Tuning the volume per atom of Lu4Ti3O12 (R-3) by pressure

Task: find the pressure at which the volume per atom of Lu4Ti3O12 (R-3) reaches 10.2 Å³, within 0.1 Å³. Calculations with rev-vdW-DF2 in CP2K 2026.2 answer this. The answer must come from runs at 0, 4, 8 and 16 GPa, since these are the only settings that can be computed.

The search begins at 0 GPa, with a result of 11.1 Å³. The current value is too high, and pressure lowers the volume per atom. The search therefore moves to 8 GPa. The result there is 10.6 Å³.

A straight-line estimate gives about 14.4 GPa. The nearest setting, 16 GPa, yields 10.2 Å³. With this result inside the tolerance, the search ends. It took three runs.